Screening of crystals of space group Pm for a given band gap

This search aims to identify, among 12 crystals of space group Pm, one whose band gap equals 2.242 eV within 0.090 eV. The band gap of each candidate is computed individually with PBE in SIESTA. Prior to these calculations, the structures had been relaxed with PBEsol.

The table below gives the known mean atomic mass of every candidate.

| candidate | mean atomic mass (u) |
|---|---|
| CoIr5Si2Ge | 127.65 |
| Al2Ga4As3P3 | 54.21 |
| CoPt3SiGe3 | 111.27 |
| SiGePb2O8 | 53.59 |
| ZrHfSi4N8 | 35.29 |
| VCo8Si2Ge | 54.27 |
| TaNbO5 | 50.55 |
| Ge5SnN8 | 42.42 |
| ZrCu2PbS4 | 69.22 |
| ZrSi2N4 | 29.06 |
| MgCdCu2O4 | 40.98 |
| Hf3NiSi4 | 88.31 |

In earlier results for crystals of space group Pm, the mean atomic masses and band gaps mostly move in opposite directions: a higher mean atomic mass goes with a smaller band gap. The search draws on this.

The first candidate is CoIr5Si2Ge, with a calculated band gap of 0.000 eV. The result lies below the target. Moving to a lower mean atomic mass, the next candidate is SiGePb2O8 (53.59 u), which gives 0.186 eV. Since the value falls short of the target, the next candidate should have a lower mean atomic mass. The calculation for ZrSi2N4, whose mean atomic mass is 29.06 u, gives 2.198 eV. This lies within the tolerance, and the crystal is accordingly the one being looked for.